The aim was to find the biaxial strain in the (001) plane at which the density of YScTa2O8 (P2) reached 7.020 g/cm³ within 0.007 g/cm³. This was determined from PBEsol calculations in VASP. The grid of settings comprised 0, +0.5, +1 and +1.5 % only.

A first calculation was made at 0 % and gave 7.149 g/cm³. The run so far had given a value that was too high. The next setting, +0.5 %, was taken on the side indicated because stretching a crystal usually lowers its density. It yielded 7.104 g/cm³.

The straight line through the previous two runs crossed the target at about +1.43 %. At +1.5 %, the setting nearest to this, the value was 7.018 g/cm³. This was within the tolerance, and the search ended.